### Which of the sheets that contain sulfur has the wanted effective hole mass?

Which of 8 sheets that contain sulfur has an effective hole mass of 0.56 mₑ, within 0.04 mₑ? To answer this, we calculate the effective hole mass with PBE in CP2K, one candidate at a time. These calculations start from structures that had been relaxed with r2SCAN+D3(BJ), not with the method used for the values themselves.

Each candidate's minimum direct gap has been calculated before, and the values are summarised below.

```
candidate          form  minimum direct gap (eV)
W2MoS6         2 layers                    1.229
W3SeS5         2 layers                    1.489
HfSeS          2 layers                    1.046
Hf2TiS6    single layer                    0.674
WMo2Se3S3  single layer                    1.612
WMoSe2S2   single layer                    1.623
PtSn2Se5S  single layer                    1.634
WMoS4      single layer                    1.766
```

For sheets that contain sulfur, a larger minimum direct gap has mostly gone together with a larger effective hole mass in earlier results. We use this to decide which candidate to try.

The first candidate is PtSn2Se5S, with an effective hole mass of 0.62 mₑ.

This is above the target. A smaller minimum direct gap should help. WMo2Se3S3 has a minimum direct gap of 1.612 eV, and its result is 0.54 mₑ.

This crystal therefore meets the target, and the search stops after two runs.